To find the biaxial strain in the (001) plane at which SnPbTeSe (P4/mmm) has a density of 7.492 g/cm³ (within 0.020 g/cm³), I did a series of revTPSS runs with VASP 6.6.1. We can run at -3, -2, -1 and 0 %, but not at anything in between or beyond those.

To begin with I did a run at 0 % and got 7.198 g/cm³. Because stretching a crystal usually lowers its density, a value that is too low tells you which side of the range to search. I therefore went to -1 % and got 7.337 g/cm³. Drawing a straight line through the last two results gives about -2.1 % for the target. The closest setting I could use was -2 %, and there the result was 7.481 g/cm³. So -2 % does the job, giving 7.481 g/cm³ against the target of 7.492 g/cm³, and it took three runs.